For Al2Ga2InSb5 (Cm), we look for the share of Sb replaced by As that brings the lattice parameter a to 14.77 Å, allowing a tolerance of 0.06 Å. Each run is a PBE calculation in VASP. We are restricted here to a fixed set of settings, namely 0, 20, 60, 80 and 100 %.

The first run, at 80 %, gives 13.90 Å. Since the result is too low and one run does not show which way to move, a second run follows at 60 %. It yields 14.11 Å. We moved in the right direction but did not go far enough. The next run is at 20 %, further on, and gives 14.58 Å. By a linear estimate through the last two runs, the target lies near 4 %. The run at 0 %, the nearest available setting, gives 14.78 Å. This is within the tolerance, so the search ends here.